We look for the strain along [110] under uniaxial stress at which the density of GeSn (I-4m2) reaches 6.590 g/cm³, within 0.006 g/cm³, and answer this with PBE calculations in VASP 6.6.1. We restrict the search to 0, +1.2, +2.4 and +3.6 %, since the setup allows runs at these settings only.

Our first run uses 0 % and returns 6.677 g/cm³. The current value is too high, and stretching a crystal usually lowers its density. The next run therefore uses +2.4 % and returns 6.590 g/cm³. This lies within the tolerance, and the search closes after two runs.